Finding a crystal with a chosen band gap among crystals of space group C2/m

The goal is a band gap of 1.3 eV, within 0.2 eV, found among 13 crystals of space group C2/m. The band gap of each candidate is calculated in turn with r2SCAN+D4 in the unnamed plane-wave code.

We have the formation energy for all candidates from earlier calculations. They are listed here.

```
candidate	formation energy (eV/atom)
Na2Al3AgO6	-2.5518
NaAl3Ag2O6	-2.3189
Sb4Te3S3	-0.1737
Bi8Te3SeO8	-1.0162
Na2In3AgS6	-0.9856
Ga3AlN4	-0.5659
Bi8TeSe3O8	-1.0651
Ga2O3	-2.1401
Ba2Cu2O3	-1.8351
Al2Ga2SiO8	-2.7469
Zn2AlGa2InO8	-2.1797
In2O3	-1.8070
AlCl3	-1.8348
```

In earlier results for crystals of space group C2/m, the band gap was mostly smaller where the formation energy was higher. This helps decide which candidate to try.

For Bi8TeSe3O8, the first candidate, the calculation gives 0.6 eV. That is too low, so next is a crystal with a lower formation energy. This is In2O3, at −1.8070 eV/atom, and it gives 1.2 eV. This is the crystal we were looking for, so the search stops here.